**Finding the strain along [100] under uniaxial stress at which Mg3ZnO4 (Pmmm) reaches a given mean nearest-neighbour distance**

I looked for the strain along [100] under uniaxial stress at which the mean nearest-neighbour distance of Mg3ZnO4 (Pmmm) comes to 2.1073 Å, within 0.0010 Å, using WC in SIESTA. Runs are possible only at -3, -2, -1 and 0 %.

Run one, at 0 %: 2.1143 Å.

The value so far is too high. Since stretching a crystal usually moves its atoms apart, the next run was -1 %, which gave 2.1076 Å.

The result is within the tolerance. The search is finished after two runs.